The aim here is to find which of 12 crystals that contain indium has a band gap of 1.192 eV within 0.090 eV, calculating the band gap with HSE06@PBE in GPAW 26.7.0 for one candidate at a time. Before these calculations, all structures were relaxed with PBE. Each candidate's mean atomic mass, available before the search, appears in the table below.

```
candidate     structure  mean atomic mass (u)
Al2Ga3In3N8        P3m1                  45.0
Ba2NbInO6          Amm2                  57.8
Ca2YInTe5          P2_1                 102.4
AlGa4InP6          P3m1                  50.5
Al2Ga2InAs5          Cm                  68.3
Al2In2SbAs2P         Pm                  73.3
AlGaIn2P4            Pc                  56.3
Zn2GaInO5      P6_3/mmc                  43.9
Al2Ga3InN6           Pm                  38.5
Al2InN3          Cmc2_1                  35.1
CsInSO             Pmm2                  73.9
YGa2InO6             Cm                  43.9
```

Earlier results for crystals that contain indium show that those with a higher mean atomic mass mostly have a smaller band gap, and this guided the choice of candidates. The first calculation, for Al2Ga3InN6, gives a band gap of 2.657 eV. To bring the value down, the search moves to a higher mean atomic mass and takes Al2Ga2InAs5 (68.3 u), which gives 1.206 eV. Al2Ga2InAs5 meets the target with 1.206 eV, close to 1.192 eV, after two runs in all.